### Screening crystals with the half-Heusler structure that contain tin for a desired minimum optical phonon frequency

The aim is to identify which of 8 crystals with the half-Heusler structure that contain tin has a minimum optical phonon frequency of 145.91 cm⁻¹, to within 2.00 cm⁻¹. The minimum optical phonon frequency is calculated with LDA in GPAW 26.7.0, one candidate at a time. For each candidate, the mean nearest-neighbour distance has been determined in previous calculations, as summarised in the table below.

| candidate | mean nearest-neighbour distance (Å) |
|---|---|
| MgAgSn | 2.7550 |
| HfPdSn | 2.6950 |
| LuHgSn | 2.8993 |
| HfNiSn | 2.5877 |
| HfPtSn | 2.7085 |
| LuZnSn | 2.7422 |
| MgCuSn | 2.6308 |
| LiAlSn | 2.7350 |

Earlier results for crystals with the half-Heusler structure that contain tin show that those with a larger mean nearest-neighbour distance mostly have a lower minimum optical phonon frequency. This tendency guides the choice of candidates here.

As the first candidate, LuHgSn is calculated, yielding a minimum optical phonon frequency of 109.53 cm⁻¹. This value is too low, so a crystal with a smaller mean nearest-neighbour distance is considered next: MgAgSn, whose mean nearest-neighbour distance is 2.7550 Å. It gives 146.19 cm⁻¹. With this result, the crystal sought has been found, the target of 145.91 cm⁻¹ having been met after two runs.